Here the biaxial strain in the (001) plane is varied until the density of TiO2 (rutile) lies within 0.009 g/cm³ of 4.208 g/cm³. Every run uses PBEsol and the program VASP. The settings at which a run can be made are -1.5, -0.75, 0, +0.75 and +1.5 %, and none besides.

The first run, at -0.75 %, gives 4.313 g/cm³. It is known that stretching a crystal usually lowers its density. With the present result too high, that points us towards 0 %, and the calculation there gives 4.270 g/cm³.

The straight line through the last pair of points crosses the target at about +1.08 %, so the next run is at +0.75 %, the nearest setting. It yields 4.227 g/cm³. Since the last step helped without reaching the target, we carry on to +1.5 % and find 4.183 g/cm³. The target of 4.208 g/cm³ lies between the results for +0.75 % and +1.5 %, which are neighbouring settings, but neither result is within the tolerance. The closer of the two is +0.75 %, with 4.227 g/cm³. A straight line between the two results reaches the target at about +1.07 %.

The table that follows lists each run in turn, in the order in which it was made.

| strain (%) | density (g/cm³) |
|---|---|
| -0.75 | 4.313 |
| 0 | 4.270 |
| 0.75 | 4.227 |
| 1.5 | 4.183 |